Which of these 11 crystals that contain barium has a maximum zone-centre phonon frequency without LO shift of 774.7 cm⁻¹, within 20.0 cm⁻¹? The maximum zone-centre phonon frequency without LO shift is calculated for one candidate at a time with PET-OMat-S in UPET. Here is the bulk modulus of each candidate, from earlier calculations.

```
candidate           bulk modulus (GPa)
BaSrIn4Sb4 (P-3m1)                  34
BaCaMg4P4 (P2/m)                    53
BaSe (rock salt)                    35
BaZrAl6 (P4/mmm)                    60
KBaAl2Au2 (Cm)                      32
BaZrGa2O6 (P4/mmm)                 165
BaEuNi4P4 (C2/m)                    72
BaCaMg4Sb4 (P2/m)                   37
BaSrCd4Si4 (Cm)                     50
Ba2YNbO6 (Fm-3m)                   133
BaCuSn3 (I4mm)                      47
```

The choice is guided by earlier results for crystals that contain barium. There, crystals with a higher bulk modulus mostly had a higher maximum zone-centre phonon frequency without LO shift.

1. We start with BaEuNi4P4 and get 340.4 cm⁻¹.
2. The value falls short, so we pick BaZrGa2O6, with a higher bulk modulus of 165 GPa. Its result is 758.4 cm⁻¹.

This is the crystal we were looking for, so the search stops here.